## Setting biaxial strain in the (001) plane so that Fe2Ni4PdPt (Pmmm) has the wanted density

PET-OMat-S calculations in UPET 0.3.1 are used to find the biaxial strain in the (001) plane at which Fe2Ni4PdPt (Pmmm) has a density of 10.894 g/cm³, to within 0.020 g/cm³. Runs are limited to -2, -1, 0, +1 and +2 %.

Starting at -1 %, the result is 11.005 g/cm³.

The value so far is too high. Since stretching a crystal usually lowers its density, the next setting is +1 %, which gives 10.803 g/cm³.

Drawing a straight line through the last two results gives about +0.1 %. 0 % is the nearest setting and yields 10.896 g/cm³.

That lies close enough to the target of 10.894 g/cm³, and the search stops here after three runs.